The aim is to find the share of La replaced by Lu at which La3YO6 (Pm) attains a volume per atom of 14.06 Å³ (tolerance 0.20 Å³). Calculations with SevenNet-l3i5+D3(BJ) in SevenNet 0.13.0 are used to answer this. Calculations are available only at the following settings: 0, 33.3, 66.7 and 100 %.

The first run, at 33.3 %, gives 14.57 Å³.

Since the value is too high and the direction is not yet known, 100 % is tried next. The result is 12.74 Å³.

On a linear estimate from the last two runs, about 52 % is required. The run at 66.7 %, closest to this, gives 13.75 Å³.

The search ends without a suitable setting. Settings 33.3 % and 66.7 % are adjacent and bracket the target of 14.06 Å³, but both results fall outside the tolerance. Of the two, 66.7 % comes closest, at 13.75 Å³. A straight line between them would meet the target near 54 %.